# Selection of a crystal with a target minimum optical phonon frequency from crystals of space group P-6m2

The target is a minimum optical phonon frequency of 57.6 cm⁻¹, within 2.0 cm⁻¹, among 11 crystals of space group P-6m2. The minimum optical phonon frequency is obtained for one candidate at a time from PET-MAD-S 1.6 calculations in UPET 0.3.1. Values of the bulk modulus, known from earlier calculations, are tabulated below for all candidates.

<table>
<tr><th>candidate</th><th>bulk modulus (GPa)</th></tr>
<tr><td>In3Cd2Ag3</td><td>60.32</td></tr>
<tr><td>NaNbSeS</td><td>71.39</td></tr>
<tr><td>Cs3HBr2</td><td>10.67</td></tr>
<tr><td>ZrTaN2</td><td>235.39</td></tr>
<tr><td>HfTi5N6</td><td>254.66</td></tr>
<tr><td>TiTa2CN2</td><td>254.44</td></tr>
<tr><td>ScZn2S3F</td><td>109.55</td></tr>
<tr><td>BaPtPb</td><td>48.43</td></tr>
<tr><td>Ta4NbC5</td><td>222.54</td></tr>
<tr><td>Zr6AlSiC4</td><td>149.70</td></tr>
<tr><td>TaW2N3</td><td>304.59</td></tr>
</table>

Earlier results for crystals of space group P-6m2 show that those with a higher bulk modulus mostly have a higher minimum optical phonon frequency. This guides the choice of candidates. Starting with BaPtPb, the calculation gives a minimum optical phonon frequency of 37.8 cm⁻¹. Since the value is too low, a candidate with a higher bulk modulus follows, namely NaNbSeS with 71.39 GPa. The calculation gives 47.5 cm⁻¹. A straight line through the last two results puts the target at a bulk modulus of about 95.30 GPa. Of the remaining candidates, ScZn2S3F comes nearest (109.55 GPa), and it gives 59.3 cm⁻¹. The search is complete, since this crystal meets the target, 57.6 cm⁻¹.